We want to know at which strain along [0001] under uniaxial stress the volume per atom of In3Ag7 (P3m1) reaches 19.519 Å³, within 0.010 Å³. We answer this with PET-MAD-S 1.6 calculations in UPET. Runs are available at -1.6, -0.8, 0, +0.8 and +1.6 % and at no other settings.

A first calculation at 0 % returns 19.568 Å³. The value obtained so far is too high. Since stretching a crystal usually gives it more volume, the next run uses −1.6 %, which gives 19.476 Å³. A straight line through the last two runs reaches the target at about −0.85 %. The nearest available setting is −0.8 %, which gives 19.517 Å³. With this result inside the tolerance, we stop after three runs.